For Ga2SiTe (P3m1), find the biaxial strain in the (0001) plane that gives a maximum zone-centre phonon frequency without LO shift of 362.12 cm⁻¹, to within 2.00 cm⁻¹. You compute each setting with PBE+D3(BJ) in VASP 6.6.1. You can run the calculation only at -1, 0, +1 and +2 %.

The search begins at 0 %, which gives 374.22 cm⁻¹. This lies too high. To learn which way the value moves, a second run at +2 % follows, giving 347.67 cm⁻¹.

A straight line through the last two runs reaches the target at about +0.9 %. The nearest available setting is +1 %, which gives 360.89 cm⁻¹. With this result the search is complete.